The question is which biaxial strain in the (0001) plane brings the maximum zone-centre phonon frequency without LO shift of RbNiCl3 (P6_3/mmc) to 293.54 cm⁻¹, with a tolerance of 0.40 cm⁻¹. It is answered with r2SCAN calculations in the unnamed plane-wave code. Results can be obtained for -2.25, -1.5, -0.75 and 0 %, and for no setting in between or beyond.

At 0 %, the first calculation gives 288.44 cm⁻¹. Starting from an extreme setting gave a value that is too low. That leaves settings on one side only, and the next run, with -0.75 %, gives 290.96 cm⁻¹. A linear estimate based on the last two runs gives roughly -1.52 %. The next run uses -1.5 %, nearest to that, and yields 293.76 cm⁻¹. This is within the tolerance, and the search ends here.